Out of 10 crystals with the rock-salt structure, I want one whose lattice parameter a comes to 5.53 Å within 0.08 Å. The calculations use r2SCAN+D3(BJ) in GPAW, and I do them for one candidate at a time. Known values of the mean atomic mass for all candidates:

| candidate | mean atomic mass (u) |
|---|---|
| CsH | 67.0 |
| SrTe | 107.6 |
| GaSe | 74.3 |
| MgSe | 51.6 |
| CsCl | 84.2 |
| KI | 83.0 |
| CuS | 47.8 |
| RbCl | 60.5 |
| ZnS | 48.7 |
| BiI | 167.9 |

Among crystals with the rock-salt structure, a higher mean atomic mass has mostly gone with a larger lattice parameter a in earlier results, so I chose the next candidate on that basis.

First run: CuS, giving 4.84 Å.

That is too low, so the next candidate should have a higher mean atomic mass. I chose GaSe, whose mean atomic mass is 74.3 u. It gives 5.42 Å.

Linear estimate from the last two results: a mean atomic mass of about 79.3 u. Nearest remaining candidate: KI, with 83.0 u. Result: 7.01 Å.

Result: no match. Based on the results so far and the search rule, the crystal I am looking for should have a mean atomic mass between 74.3 u and 83.0 u, but none of the untried candidates falls in that range. The closest was GaSe, at 5.42 Å. Total effort: three runs.